**Volume per atom of CsTiCl3 (P6_3/mmc) tuned by biaxial strain in the (0001) plane**

Aim of this series: the biaxial strain in the (0001) plane giving CsTiCl3 (P6_3/mmc) a volume per atom of 28.6 Å³ within 0.1 Å³, found from runs with PBE in VASP. We could run the calculations at -1.5, -1, -0.5 and 0 %, and at no other settings.

Run 1 was made at -1.5 % and gave 27.9 Å³. The value so far was too low. Since stretching a crystal usually gives it more volume, the next run used -1 %, on the side this pointed to, and gave 28.1 Å³. A straight line through the last two runs reached the target at about +0.25 %. The nearest available setting was 0 %, which gave 28.6 Å³. That met the target within the tolerance. The search was closed after three runs.